Calculations with PET-OMAD-S in UPET 0.3.1 were run to find the share of Ge replaced by Si that brought the volume per atom of MgGeSe3 (R3c) to 22.32 Å³ within 0.07 Å³. Runs were restricted to 0, 25, 50, 75 and 100 %.

The starting point was 75 %. The result was 21.29 Å³. This was too low. With only one run, the direction was not yet known, so a second run was made at 25 %. It gave 22.00 Å³. A linear estimate from the last two results put the target at about 2 %. The run was made at 0 %, the closest setting, and gave 22.34 Å³. This satisfied the target value, 22.32 Å³, within the tolerance. The search was stopped after three runs.

The runs described above are listed below in the order in which they were carried out.

\begin{tabular}{lr}
\hline
share replaced (\%) & volume per atom (Å³) \\
\hline
75 & 21.29 \\
25 & 22.00 \\
0 & 22.34 \\
\hline
\end{tabular}